**Reaching a target mean nearest-neighbour distance in NbVC (P3m1) by varying the share of Nb replaced by W**

The task is to find the share of Nb replaced by W that brings the mean nearest-neighbour distance of NbVC (P3m1) to 2.060 Å, within 0.002 Å. Each run is a PET-OMat-S calculation in UPET 0.3.1. Runs are available only at 0, 33.3, 66.7 and 100 %.

At 0 %, the first run yields 2.100 Å. The first run used an extreme setting. Its value is too high. Only settings on one side remain. The next run uses 66.7 %. It gives 2.066 Å.

The value moved toward the target but did not reach it. We continue to 100 %, which gives 2.060 Å. This meets the target within the tolerance. The search took three runs.